### How we picked a crystal by its volume per atom from crystals that contain vanadium

The search ran over 12 crystals that contain vanadium, looking for a volume per atom of 14.179 Å³ within 0.200 Å³. Candidates were calculated one after another with PET-OMAD-S in UPET 0.3.1.

The mean atomic mass of every candidate was already known and was listed as follows.

| candidate | structure | mean atomic mass (u) |
|---|---|---|
| NbVSi | P3m1 | 57.3 |
| HfV2CN2 | P3m1 | 53.4 |
| HfV3Si4 | Pm | 55.5 |
| Ti3V3Al2C4 | P3m1 | 33.2 |
| V4C3O | Cmmm | 32.0 |
| NbVCN | P4/mmm | 42.5 |
| VW2Si6 | Immm | 65.2 |
| MgVAsO6 | Cm | 27.4 |
| VCr3 | Fm-3m | 51.7 |
| VWO4 | Cmmm | 49.8 |
| TaNb2V3C6 | P-6 | 49.3 |
| V2Ru3Ge2 | R3m | 78.6 |

Among crystals that contain vanadium, earlier results showed a higher mean atomic mass mostly going with a larger volume per atom, and that guided which candidate we picked.

The first candidate was HfV3Si4, and its volume per atom came out as 13.856 Å³. Since the result was below the target, we moved to a higher mean atomic mass and took VW2Si6 (65.2 u), which gave 13.100 Å³. VW2Si6 broke the rule of thumb and moved away from the target, so more than mean atomic mass was at play. The search went on. Since the result was below the target, we moved to a higher mean atomic mass and took V2Ru3Ge2 (78.6 u), which gave 14.231 Å³. This was the crystal we wanted, so we stopped there.